Looking among 12 crystals that contain palladium for a maximum zone-centre phonon frequency without LO shift of 432 cm⁻¹ within 5 cm⁻¹. Maximum zone-centre phonon frequency without LO shift is calculated for one candidate at a time, with PBEsol in the unnamed code. The table gives the mean nearest-neighbour distance of each candidate, taken from earlier calculations.

<table>
<tr><th>candidate</th><th>mean nearest-neighbour distance (Å)</th></tr>
<tr><td>NiCuPd2Sn4 (C2/m)</td><td>2.59</td></tr>
<tr><td>Pd2Ir7 (P-31m)</td><td>2.68</td></tr>
<tr><td>NiPdSi2 (Pmn2_1)</td><td>2.33</td></tr>
<tr><td>AgPd3 (I4/mmm)</td><td>2.76</td></tr>
<tr><td>Au3Pd (Cu3Au type)</td><td>2.85</td></tr>
<tr><td>CuPd5Sn6 (P-3m1)</td><td>2.69</td></tr>
<tr><td>Cu3Pd3Sn2 (P-6m2)</td><td>2.68</td></tr>
<tr><td>Pd2Ru2SiGe (P-6m2)</td><td>2.50</td></tr>
<tr><td>V3Pd2 (I4/mmm)</td><td>2.55</td></tr>
<tr><td>V2Pd (P4/nmm)</td><td>2.55</td></tr>
<tr><td>AuPd2Sn (P3m1)</td><td>2.72</td></tr>
<tr><td>Pd5Mo (P-62m)</td><td>2.72</td></tr>
</table>

Earlier results for crystals that contain palladium show that those with a larger mean nearest-neighbour distance mostly have a lower maximum zone-centre phonon frequency without LO shift. This guides the choice.

Beginning with Pd2Ir7, the result is 217 cm⁻¹.

The result is too low, so NiPdSi2 follows, its mean nearest-neighbour distance smaller at 2.33 Å. Result 435 cm⁻¹.

It is within tolerance, so this is the crystal sought.